This section searches 11 single layers for an effective hole mass of 0.70 mₑ, within 0.02 mₑ. Each candidate is calculated in turn with PBE in GPAW.

The following table gives the minimum direct gap of each candidate. The values come from earlier calculations.

| candidate | minimum direct gap (eV) |
|---|---|
| SiSeS | 1.40 |
| PbCl2 | 3.64 |
| GePb3Se4 | 0.94 |
| ZrTiPtS6 | 1.20 |
| InBr | 2.42 |
| ZrHfTiS6 | 1.12 |
| InCl | 2.79 |
| AuI | 2.31 |
| ZrSn2Se3S3 | 0.91 |
| ZrTiSnS6 | 0.93 |
| Ga3P2N | 0.82 |

The choice of candidates is guided by earlier results. For single layers, those with a larger minimum direct gap mostly have a larger effective hole mass.

The search starts with ZrHfTiS6. The result is 0.23 mₑ. The result is too low. So the search turns to a larger minimum direct gap. The choice is AuI, at 2.31 eV. Its result is 0.44 mₑ. The value is below the target. The next candidate should have a larger minimum direct gap. InCl has 2.79 eV, and it gives 0.68 mₑ. This value is close enough to the target. No further crystal is checked.